This section asks which of 8 films with (100) faces that contain fluorine reaches an ionisation energy of 6.529 eV, to within 0.100 eV. Candidates are calculated one by one with LDA in Quantum ESPRESSO 7.5.

The band gap of each candidate is known from earlier calculations. The following table lists these values.

```
candidate	crystal structure	film	band gap (eV)
RbGaClF3(100)	–	7 Å, Cl at the surface	4.937
Zn3Hg3H2F10(100)	–	10 Å, H at the surface	0.248
BaCuTeF(100)	P4/nmm	6.5 Å	0.733
ZnHgF4(100)	Cmmm	14.0 Å	1.257
RbGaF4(100)	–	7 Å, F at the surface	5.384
RbGaBrF3(100)	–	7 Å, Br at the surface	4.044
MgZnF4(100)	Cmmm	6.5 Å	4.584
Zn3Hg3Cl2F10(100)	–	10 Å, Cl at the surface	0.419
```

Within films with (100) faces that contain fluorine, earlier results show a trend. Those whose band gap is larger mostly have an ionisation energy that is higher. This trend guides which candidate is taken next. Beginning with ZnHgF4(100), the calculated ionisation energy is 8.133 eV. Since the result lies above the target, a crystal with a smaller band gap is taken next: Zn3Hg3H2F10(100), at 0.248 eV, which gives 5.913 eV. A straight line through the last two results puts the target at a band gap of about 0.528 eV. Of the crystals left, Zn3Hg3Cl2F10(100) comes nearest (0.419 eV) and gives 7.043 eV. The search closes here without a result. The rule that guided it, applied to the values obtained, calls for a band gap from 0.248 eV to 0.419 eV. No untried candidate lies in that range. Of the crystals computed, Zn3Hg3Cl2F10(100) came closest, with 7.043 eV.